**Looking for the right formation energy among crystals that contain magnesium**

There are 14 crystals that contain magnesium to choose from, and the target is a formation energy of -0.9624 eV/atom, within 0.1000 eV/atom. Each candidate gets its own LDA calculation in VASP. Each candidate's mean nearest-neighbour distance has been calculated before, and the values are listed below.

| candidate | structure | mean nearest-neighbour distance (Å) |
|---|---|---|
| MgCd5As4 | P-42m | 2.688 |
| Mg3ZnCd4S8 | Pm | 2.411 |
| MgTiO3 | P4mm | 1.866 |
| Mg2Ni | antifluorite | 2.595 |
| Mg5CdAs4 | P-42m | 2.635 |
| TmMg | CsCl type | 3.230 |
| MgAg | R-3m | 2.839 |
| MgZnGe2O6 | R3 | 1.887 |
| CaMgSe2 | C2/m | 2.647 |
| Mg2TiSn3O10 | Cm | 1.966 |
| MgZn4CdO6 | R3 | 1.963 |
| MgTaPt2 | P4/mmm | 2.760 |
| MgTe | P6_3/mmc | 2.781 |
| Mg5Te4S | R3m | 2.655 |

A useful pattern holds for crystals that contain magnesium in earlier results: a larger mean nearest-neighbour distance mostly comes with a higher formation energy.

The first candidate is TmMg, and its formation energy comes out as -0.0728 eV/atom. Above the target, then. Next in line is MgAg, chosen for its smaller mean nearest-neighbour distance of 2.839 Å, and it gives -0.1280 eV/atom. Too high, then. Next is Mg3ZnCd4S8, whose mean nearest-neighbour distance of 2.411 Å is smaller, and it yields -1.0088 eV/atom. This is the crystal the search was looking for, found after three runs.